## Finding a crystal with a set Young's modulus among crystals of three elements

Using MACE-MPA-0 in MACE, calculate the Young's modulus of 15 crystals of three elements one by one until one comes to 81.4 GPa within 8.0 GPa. Earlier calculations already give the volume per atom of every candidate. Listed below.

| candidate | volume per atom (Å³) |
|---|---|
| Cr6SiAs (Pm-3) | 11.5 |
| Al3Ni2Cu3 (P-6m2) | 13.2 |
| TiFeP (half-Heusler) | 13.7 |
| Zn7Se3S4 (R3m) | 21.7 |
| PdPtSi2 (Pmc2_1) | 15.0 |
| VGaO3 (R3c) | 10.4 |
| Sr3CaMg8 (P3m1) | 30.7 |
| BeHgS2 (R3m) | 20.2 |
| MnFe2Ni (P4/mmm) | 11.2 |
| Co2Cu2Ru (I4/mmm) | 12.0 |
| W2MoN3 (I4/mmm) | 10.4 |
| Co3RuSi8 (C2/m) | 13.5 |
| CaRu2O6 (P-31m) | 13.3 |
| Co2Ni2Cu (Immm) | 11.1 |
| BaAgBi (P6_3/mmc) | 33.6 |

Past results for crystals of three elements: where the volume per atom is larger, the Young's modulus is mostly lower. Choosing candidates on that basis.

For PdPtSi2, taken first, the calculated Young's modulus is 167.2 GPa. Too high, so next a crystal with a larger volume per atom: Zn7Se3S4 (volume per atom 21.7 Å³), which gives 75.6 GPa. Zn7Se3S4 gives 75.6 GPa, close enough to 81.4 GPa. Stopping here, two runs in all.